# Finding the pressure that gives GeSe (rock salt) a chosen mean nearest-neighbour distance

The question is at which pressure the mean nearest-neighbour distance of GeSe (rock salt) reaches 2.7946 Å. A tolerance of 0.0020 Å is allowed. Calculations with r2SCAN in VASP answer it. The search is limited to the settings 0, 1, 2 and 3 GPa.

The search begins at 0 GPa. This gives 2.8083 Å. The value so far is too high. We know that pressure usually brings the atoms closer together. The next setting is therefore 1 GPa. It gives 2.7933 Å. This matches the target of 2.7946 Å within the tolerance. The search ends after two runs.